Question: which of 10 crystals of two elements has a minimum direct gap of 1.458 eV, within 0.200 eV? The minimum direct gap is calculated for one candidate at a time, with LDA in Quantum ESPRESSO. Structures used here were first relaxed at the PBE level.

For each candidate the table gives the mean atomic mass, which is known beforehand.

```
candidate          mean atomic mass (u)
PbSe (rock salt)                    143
SnO2 (P3_121)                        50
Ge3N4 (P6_3/m)                       39
LiCl (wurtzite)                      21
PbF2 (fluorite)                      82
In2O3 (R-3c)                         56
Zr3N4 (I-43d)                        47
CO2 (R32)                            15
GaP (zinc blende)                    50
BAs (wurtzite)                       43
```

For crystals of two elements, earlier results link a higher mean atomic mass with a smaller minimum direct gap in most cases. Candidates are picked with this in mind.

Beginning with PbSe gives 0.312 eV. To bring the value up, In2O3 is chosen (mean atomic mass 56 u, lower). Result: 0.903 eV. The result is below target. Next comes Zr3N4, whose mean atomic mass is lower at 47 u, and it gives 1.591 eV. This crystal fits the target, and the search ends after three runs.